Finding a crystal of chosen minimum direct gap among crystals that contain zinc

One candidate at a time, the minimum direct gap of 12 crystals that contain zinc is calculated with HSE06@PBE in GPAW until one comes to 1.19 eV within 0.10 eV. Before the calculations, the structures were relaxed using PBE.

Listed below is the mean atomic mass of each candidate, known beforehand.

| candidate | mean atomic mass (u) |
|---|---|
| Ba2ZnMoO6 (Fm-3m) | 53 |
| ZnSe2 (Pa-3) | 74 |
| ZnCd2TeSe2 (P3m1) | 96 |
| MgZnCd2Te4 (Cm) | 103 |
| Mg5ZnS6 (Cmmm) | 32 |
| Mg2Zn2TeSeS2 (P1) | 56 |
| RbZnF3 (cubic perovskite) | 42 |
| MgZnCd2O4 (P3m1) | 47 |
| Zn4TeSe2S (Pm) | 72 |
| Mg2Zn3Hg3S8 (P3m1) | 69 |
| ZnSnCl6 (R-3) | 50 |
| BaZnO2 (P3_121) | 59 |

Among crystals that contain zinc, a higher mean atomic mass has mostly gone with a smaller minimum direct gap in earlier results. The choice follows this.

First comes Mg5ZnS6. Its minimum direct gap is 2.51 eV. Above target. Next is ZnSnCl6, whose mean atomic mass is higher, at 50 u. It returns 2.82 eV. The result for ZnSnCl6 moved away from the target, against the rule of thumb, so the mean atomic mass is not all that counts. The search continues. As the value is above the target, Zn4TeSe2S is chosen next for its higher mean atomic mass of 72 u. It yields 1.51 eV. By a linear estimate, the target corresponds to a mean atomic mass of about 77 u. Of the remaining candidates, ZnSe2 is closest at 74 u. Its result is 1.88 eV. ZnSe2 runs against the expected trend and moves away from the target. Other factors besides the mean atomic mass play a part. The search continues. As the value is above the target, ZnCd2TeSe2 is chosen next for its higher mean atomic mass of 96 u. It yields 1.22 eV. The result is close enough to the target, and the search among crystals stops here.